Problem: at which strain along [1-100] under uniaxial stress does the transverse strain of Si2GeN4 (R3m) reach 0.25 %, within 0.06 %? Calculations with CHGNet 0.3.0 in the chgnet package answer this. Runs can be carried out at -2.4, -1.2, +1.2 and +2.4 % and at no other setting.

A first calculation at -2.4 % returns 0.59 %. With the value too high, the next setting is chosen on the side indicated by physics: a crystal that is stretched in one direction usually shrinks across it. This gives +1.2 %, with the result -0.30 %. A straight line through the last two runs reaches the target at about -1.0 %. The nearest available setting is -1.2 %, which gives 0.29 %. The deviation from the target 0.25 % is within the tolerance. The search ends here.

All runs are summarised below, in the order of execution.

| strain (%) | transverse strain (%) |
|---|---|
| -2.4 | 0.59 |
| 1.2 | -0.30 |
| -1.2 | 0.29 |